Screening films that contain indium for a target ionisation energy

In this section, 10 films that contain indium were searched for one with an ionisation energy of 5.70 eV to within 0.10 eV. The runs were made one after another with r2SCAN+D3(BJ) in the unnamed plane-wave code. Previous calculations supplied the band gap of all candidates, which are set out in the following table.

```
candidate         crystal structure    film  band gap (eV)
GaInO3(10-11)                   R-3   8.6 Å            1.7
Lu3InN4(010)                   C2/m   8.3 Å            0.6
InBiO3(11-20)                   R3c  11.7 Å            2.7
ScInN2(11-20)                  R-3m   8.2 Å            0.3
ScInCu2O4(11-20)              P-3m1   6.5 Å            0.8
InCuSe2(110)                  I-42d  10.2 Å            0.8
ZnAlInO4(11-20)                 R3m   6.6 Å            2.4
GaInP2(11-20)                  P3m1   6.0 Å            1.4
GaInAsP(11-20)                  R3m   6.2 Å            0.7
AlGaInAs3(010)                 Imm2  10.4 Å            1.0
```

For films that contain indium, earlier work had found that the ionisation energy tended to be higher when the band gap was larger. This served as a guide in choosing candidates. A first calculation, for Lu3InN4(010), gave an ionisation energy of 3.50 eV. The result fell short of the target, and a candidate with a larger band gap was chosen, ZnAlInO4(11-20) at 2.4 eV. This gave 6.45 eV. A straight line through the two most recent results met the target at a band gap of about 1.9 eV. Since GaInO3(10-11) came nearest with 1.7 eV, it was taken next and gave 6.56 eV. With GaInO3(10-11), the search moved away from the target, contrary to the rule of thumb. The band gap clearly did not account for everything, and the search continued. Since the result was too high, the search moved to AlGaInAs3(010), a crystal with a smaller band gap of 1.0 eV. Its value was 5.19 eV. A linear estimate from the last two results placed the target near a band gap of 1.3 eV. The closest remaining candidate was GaInP2(11-20), with 1.4 eV, which gave 5.73 eV. This crystal was therefore the one sought, and the search ended after five runs.